The task is to pick from 11 crystals that contain arsenic one whose estimated Vickers hardness is 2.14 GPa, to within 0.09 GPa. I run SevenNet-0 calculations in SevenNet for one candidate after another.

From earlier calculations, the candidates have the following bulk moduli.

\begin{tabular}{lrr}
\hline
candidate & structure & bulk modulus (GPa) \\
\hline
AlGa3InAs5 & Imm2 & 55 \\
AlGa3In2As6 & P3m1 & 50 \\
Al12SbAs2P9 & Cm & 82 \\
Al5InAs6 & Pmm2 & 62 \\
Al2Ga3Sb2As3 & I-4m2 & 50 \\
Al2Ga3Sb4As & Cm & 46 \\
Ga7As2P5 & R3m & 69 \\
In6Sb2AsP3 & Cm & 41 \\
B2SbAs & P-4m2 & 122 \\
GaInAsN & P3m1 & 65 \\
Ga5As4P & Imm2 & 62 \\
\hline
\end{tabular}

Among crystals that contain arsenic, a higher bulk modulus has mostly gone with a higher estimated Vickers hardness in earlier results, and this guides my choice.

My first choice is Al5InAs6, which gives 4.45 GPa. Too high. I move to a lower bulk modulus and choose In6Sb2AsP3 (41 GPa), which gives 2.18 GPa. This crystal is the answer, and I need no further candidates.